Using UPET with PET-OMAD-S, we go through 11 crystals that contain nitrogen, one at a time, to find a bulk modulus of 311 GPa within 6 GPa. For each candidate, the volume per atom is known from earlier calculations and appears below.

```
candidate   structure  volume per atom (Å³)
TiTaNbN3         Amm2                 10.27
Zn2PbN2         P-3m1                 13.63
Nb4C4N             Cm                 11.65
Hf2TiCN2         Imm2                 11.00
Sc3Al2N5         C2/m                 10.08
Sc2BN3           C2/m                 10.14
SiGe3Sn2N8         Pm                 13.36
ZrTaCN         P4/mmm                 11.36
Ga7AsN6           R3m                 12.62
ZrHf2TaN4        R-3m                 11.23
TaVN2            Imm2                  9.60
```

Among crystals that contain nitrogen, a larger volume per atom has mostly gone with a lower bulk modulus in earlier results, which helps us decide what to try. First up is SiGe3Sn2N8. Its bulk modulus is 158 GPa. With the result below the target, the next choice is TiTaNbN3, which has a smaller volume per atom of 10.27 Å³. Its result is 286 GPa. A linear estimate from the last two results points to a volume per atom near 9.67 Å³. Among those left, TaVN2 is closest with 9.60 Å³, and its result is 311 GPa. This is close enough, so the search ends with this crystal after three runs.